The aim is to find which of 13 crystals that contain nickel has a net spin moment per atom of 0.54 μB, within 0.05 μB. The net spin moment per atom is calculated for one candidate at a time with PW91 in FLEUR. All structures had previously been relaxed with PBEsol.

The density of states near the Fermi level of each candidate is known from earlier calculations and is listed below.

```
candidate   structure  DOS within 0.2 eV of the Fermi level (states/eV per atom)
MnNi2Ge       Heusler                                                      0.670
Mn3Ni2Pt3        P4mm                                                      1.049
CrNi3          I4/mmm                                                      0.934
Co3Ni3Cu2       P-4m2                                                      1.267
Fe2NiPt          Pmmm                                                      0.607
Ni3Pt      Cu3Au type                                                      1.615
FeCoNi5Pd      P4/mmm                                                      1.314
GdAl3Ni          I4mm                                                      0.505
VNi2Sn        Heusler                                                      1.181
Co4NiRu3         Amm2                                                      1.176
MnCoNi6        P4/mmm                                                      1.146
Fe2CoNi        I4/mmm                                                      1.099
FeNi5PdRe      P4/mmm                                                      1.316
```

The candidates are crystals that contain nickel. For such crystals that contain nickel, earlier results link a higher density of states near the Fermi level with a smaller net spin moment per atom in most cases. The choice relies on this link.

The first candidate is Fe2CoNi, with a net spin moment per atom of 1.75 μB. Since the value is above the target, a crystal with a higher density of states near the Fermi level is chosen next. This is Ni3Pt (1.615 states/eV per atom), which gives 0.55 μB. This crystal is the one that was looked for, and the search ends here.